We seek the biaxial strain in the (001) plane at which Hg6Te3SeS2 (Cm) has a volume per atom of 30.893 Å³, to within 0.040 Å³. The answer comes from MACE-MPA-0+D3(BJ) calculations run in MACE 0.3.16. Runs can be carried out at -2, -1, 0, +1 and +2 %, and at no other setting.

At -2 %, the first calculation gives 30.690 Å³.

So far the value is too low. The relevant fact is that stretching a crystal usually gives it more volume. Accordingly, 0 % is tried next. Its result is 31.119 Å³.

A straight line through the last two runs reaches the target at about -1.1 %. The nearest available setting is -1 %, which gives 30.919 Å³.

The target of 30.893 Å³ is thus met within the tolerance. The search ends after three runs.